Searching crystals that contain cadmium for a chosen elastic constant C11

We search 11 crystals that contain cadmium for an elastic constant C11 of 71.21 GPa, within 9.00 GPa. Candidates are calculated one by one with SevenNet-0 in SevenNet 0.13.0. Each candidate's mean nearest-neighbour distance, taken from earlier calculations:

| candidate | structure | mean nearest-neighbour distance (Å) |
|---|---|---|
| CdF2 | fluorite | 2.37 |
| MgZn2CdO4 | P3m1 | 2.02 |
| AlInCdO4 | R3m | 2.02 |
| ZnBe2Cd2Te5 | R3m | 2.58 |
| MgZrCdGeO6 | R3 | 1.99 |
| ZrHfCd2O6 | P4/mmm | 2.22 |
| Li2CdGe | Heusler | 2.79 |
| MgHfCdGeO6 | R3 | 1.99 |
| Mg2Zn3Cd2O7 | R3m | 2.02 |
| Mg3Cd3Se2S4 | P3m1 | 2.53 |
| Ba3Mg2CdB3O9F3 | R3 | 1.78 |

Earlier results on crystals that contain cadmium show mean nearest-neighbour distance and elastic constant C11 moving in opposite directions in most cases. So a larger mean nearest-neighbour distance points to a lower elastic constant C11.

The first calculation, for MgZn2CdO4, gives an elastic constant C11 of 156.67 GPa. The value is too high. Next comes ZrHfCd2O6, whose mean nearest-neighbour distance is larger, at 2.22 Å. It gives 212.41 GPa. With ZrHfCd2O6, the value moved away from the target. So the mean nearest-neighbour distance does not settle the result by itself. We keep searching. We need to come down, so we choose Li2CdGe, whose mean nearest-neighbour distance is larger, at 2.79 Å. This gives 41.12 GPa. A straight line through the last two results puts the target at a mean nearest-neighbour distance of about 2.69 Å. The closest remaining candidate is ZnBe2Cd2Te5, at 2.58 Å. It gives 64.70 GPa. So this crystal is the one. The search took four runs.